Strain along [001] under uniaxial stress and the minimum direct gap of Al5AsP4 (I-4)

For Al5AsP4 (I-4), the strain along [001] under uniaxial stress is sought at which the minimum direct gap equals 2.44 eV, with a tolerance of 0.01 eV. The values are obtained from calculations with SCAN in GPAW. Prior to these calculations, the structures were relaxed with r2SCAN. For this purpose, computations are limited to the values -2.4, -1.2, 0, +1.2 and +2.4 %.

The starting point is 0 %, which gives 2.30 eV. This value is too low, and a single run does not indicate in which direction to proceed. A second run is therefore made at -1.2 %, giving 2.37 eV. A straight line through the last two runs reaches the target at about -2.4 %. The nearest available setting is -2.4 %, which gives 2.44 eV. This value lies within the tolerance, and the search concludes.